optB88-vdW calculations in CP2K are used to find the biaxial strain in the (0001) plane at which TaWSe2S2 (P-6m2) has a mean nearest-neighbour distance of 2.533 Å, to within 0.002 Å. Runs are limited to -1.5, 0, +1.5 and +3 %.

Starting at +3 %, the result is 2.547 Å. The value so far is too high. Since stretching a crystal usually moves its atoms apart, the next setting is 0 %, which gives 2.523 Å. On a straight line through the last two runs, the target falls at about +1.2 %. The run at +1.5 %, closest to that, gives 2.534 Å. That is near enough to 2.533 Å, so the search ends after three runs.